Exercise: which of 9 crystals of four elements has a volume per atom of 13.93 Å³, within 0.50 Å³? The volume per atom is calculated with MACE-MPA-0 in MACE 0.3.16, one candidate at a time.

Each candidate comes with a known mean atomic mass, shown in the table.

```
candidate	structure	mean atomic mass (u)
Cu2HgGeS4	P1	66.1
Ge2SnPb3C2	Pmm2	113.7
AlInAsP	Pmn2_1	61.9
AlGa3AsN3	Amm2	44.1
NbMnAlCo	F-43m	58.4
Zr2Ti2SiGe	P4mm	63.1
Zr2SiGeO8	I-4	34.3
AgHgAsS3	Cc	79.9
HfTaNb2C4	Cmmm	74.2
```

Earlier results for crystals of four elements show that those with a higher mean atomic mass mostly have a larger volume per atom. We use this to choose the next candidate.

We start with Cu2HgGeS4. The result is 20.80 Å³.

We are too high. A crystal with a lower mean atomic mass should help. AlGa3AsN3 has 44.1 u and gives 14.21 Å³.

So this is the crystal we wanted. The search took two runs.